Among 11 crystals that contain indium, which one comes to an effective electron mass of 0.088 mₑ, within 0.010 mₑ? To find out, PBEsol calculations are run in FLEUR, one crystal at a time.

Earlier calculations give the following values of minimum direct gap for the candidates.

\begin{tabular}{lr}
\hline
candidate & minimum direct gap (eV) \\
\hline
ScInCu2O4 (C2/m) & 1.23 \\
YScInN3 (I4mm) & 0.58 \\
LiInSe2 (P-4m2) & 1.18 \\
GaInTeS (Pmn2\_1) & 0.99 \\
LiInO2 (I4\_1/amd) & 2.54 \\
YScInN3 (Imm2) & 1.46 \\
LiLu4InS8 (F-43m) & 0.66 \\
YSc2InN4 (P4/mmm) & 0.39 \\
InCl (Cmcm) & 1.04 \\
InP (zinc blende) & 0.57 \\
YSc2InN4 (I4/mmm) & 0.61 \\
\hline
\end{tabular}

Among crystals that contain indium, a larger minimum direct gap has mostly gone with a larger effective electron mass in earlier results. The search uses this to pick candidates.

1. Candidate 1 is YScInN3 (Imm2). The calculation gives 0.382 mₑ.
2. The result is too high. We move to a crystal with a smaller minimum direct gap, YSc2InN4 (P4/mmm) (0.39 eV), which gives 0.092 mₑ.

That matches the target 0.088 mₑ within the tolerance, and the search ends after two runs.